Which of 9 crystals of space group P-4m2 has a c-axis lattice thermal conductivity at 300 K of 12.9 W/(m K), within 2.0 W/(m K)? The c-axis lattice thermal conductivity at 300 K is calculated for one candidate at a time with PET-MAD-S 1.6 in UPET.

The table below lists the Debye temperature of every candidate, taken from earlier calculations.

```
candidate	elastic Debye temperature (K)
ScInN2	417.6
Cd2SeS	190.7
Al2GaInSb4	237.9
GaBP2	623.9
GaAlP2	467.3
Si3Ge	490.2
CdZnS2	267.6
YGaN2	389.1
ScAlN2	650.9
```

For crystals of space group P-4m2, earlier results suggest that the c-axis lattice thermal conductivity at 300 K is mostly higher where the Debye temperature is higher. The choice of candidates follows this trend.

1. For the first candidate, Si3Ge, the result is 71.7 W/(m K).
2. To bring the value down, a crystal with a lower Debye temperature is chosen: Cd2SeS, at 190.7 K. It gives 9.4 W/(m K).
3. Joining the last two results with a straight line points to a Debye temperature of roughly 207.5 K. Of those left, Al2GaInSb4, at 237.9 K, is nearest. It gives 11.8 W/(m K).

This crystal is the one that was looked for, so the search ends after three runs.